Screening crystals that contain sulfur for a given band gap

Among 12 crystals that contain sulfur, which has a band gap of 3.243 eV, within 0.090 eV? To find out, we calculated the band gap of one candidate at a time with r2SCAN in the unnamed plane-wave code.

The following table lists the mean nearest-neighbour distance of each candidate, taken from earlier calculations.

| candidate | mean nearest-neighbour distance (Å) |
|---|---|
| GeBi2Te2S2 (I-4m2) | 2.890 |
| NaBiS2 (Fdd2) | 2.696 |
| Cd5HgSe3S3 (P3m1) | 2.590 |
| W3MoS12 (P4) | 2.189 |
| In4Se3S (Pm-3m) | 2.908 |
| ZnGaAsS (R3m) | 2.376 |
| HfSO (P2_13) | 2.240 |
| HgGeS (P3m1) | 2.761 |
| NaTaS3 (R3c) | 2.395 |
| TiZnCu2Se2S2 (C2) | 2.321 |
| Zn5Te3S2 (R3m) | 2.459 |
| MgZn4SeS4 (R3m) | 2.355 |

The choice is guided by earlier results for crystals that contain sulfur: those with a larger mean nearest-neighbour distance mostly have a smaller band gap. For the first candidate, HgGeS, the calculation yields a band gap of 1.227 eV. Since the result is too low, we moved to a smaller mean nearest-neighbour distance and calculated HfSO (2.240 Å), obtaining 3.290 eV. That matches the target of 3.243 eV, so this is the crystal sought, found after two runs.